### The mean nearest-neighbour distance across crystals that contain magnesium and how to locate a target value

Here we search 16 crystals that contain magnesium for a mean nearest-neighbour distance of 2.037 Å within 0.030 Å. We run HSE06 calculations in VASP, one candidate after the other. Here are the candidates together with their known mean atomic mass.

```
candidate     structure  mean atomic mass (u)
CaMgPb2P4           I-4                 75.33
MgCu2GeSe2S2         C2                 55.76
MgAg2SnTe3S          Cc                 96.70
Mg4ZnCdO6         P-3m1                 30.92
NaMg4As2P        P4/mmm                 37.63
Mg2AsP7              P1                 34.04
MgB2             P6/mmm                 15.31
Mg5TeSe2S2           Cm                 47.12
MgZn2O3           P-3m1                 33.84
Mg2InCuS4         I-42m                 44.40
MgZnS2             R-3m                 38.45
Mg2ScCuS4          Pmm2                 35.67
MgZnO2             P3m1                 30.42
MgZn2Te3           P3m1                 89.64
MgSnO3             Cmcm                 38.20
MgGeO3             Cmcm                 28.99
```

Among crystals that contain magnesium, a higher mean atomic mass has mostly gone with a larger mean nearest-neighbour distance in earlier results. This tells us where to look first. For MgGeO3, our first candidate, the calculation gives 1.925 Å. To bring the result up, we pick a crystal with a higher mean atomic mass, namely MgSnO3 at 38.20 u. The calculation gives 2.054 Å. This crystal meets the target of 2.037 Å within the tolerance, so it is the one we were looking for. The search took two runs.